We determine the biaxial strain in its plane at which the electron affinity of CdMoSeO6 (single layer) reaches 4.773 eV within 0.010 eV, using HSE06@PBE calculations in GPAW 26.7.0. The structures used here come from relaxations with r2SCAN. Within this study, simulations are restricted to -3, -1.5, 0, +1.5 and +3 %.

Starting from 0 %, the result is 4.591 eV.

The value falls short of the target. Since a single run gives no direction, we try +1.5 % next, obtaining 4.643 eV.

Moving further in the same direction, we run at +3 % and obtain 4.768 eV.

This value is within the tolerance, and the search stops here after three runs.